# Identification of a crystal with a target density of states near the Fermi level among crystals that contain aluminium

Among 11 crystals that contain aluminium, one is to be found whose density of states near the Fermi level equals 0.41 states/eV per atom within a tolerance of 0.01 states/eV per atom. The candidates are calculated one after another, with optB88-vdW in CP2K 2026.2. The crystal structures had been relaxed with PBE before these calculations were made.

Values of mean atomic mass, already available for all candidates, are listed here.

\begin{tabular}{lrr}
\hline
candidate & structure & mean atomic mass (u) \\
\hline
AlIn2 & I4/mmm & 86 \\
TiTaAl4 & Amm2 & 56 \\
AlGaCo2Cu2As2 & Pm & 61 \\
TaAlN & P4/nmm & 74 \\
NbAlN & P4/nmm & 45 \\
TaNbAl6 & C2/m & 54 \\
AlSn2 & I4/mmm & 88 \\
LuAlSnC2 & P-4m2 & 69 \\
AlPb2 & I4/mmm & 147 \\
BaZrAl4Au4 & P4mm & 112 \\
AlGa2 & I4/mmm & 55 \\
\hline
\end{tabular}

Earlier results for crystals that contain aluminium show that those with a higher mean atomic mass mostly have a higher density of states near the Fermi level. This is used to guide the choice of the next candidate.

AlIn2 is calculated first. The result is 0.47 states/eV per atom. The value lies above the target. A candidate with a lower mean atomic mass is therefore needed, and LuAlSnC2, with 69 u, is calculated, giving 0.46 states/eV per atom. Since the result exceeds the target, the next candidate should have a lower mean atomic mass. TiTaAl4 is chosen (56 u), and 0.42 states/eV per atom is obtained. The search is concluded here, as this crystal gives the required value.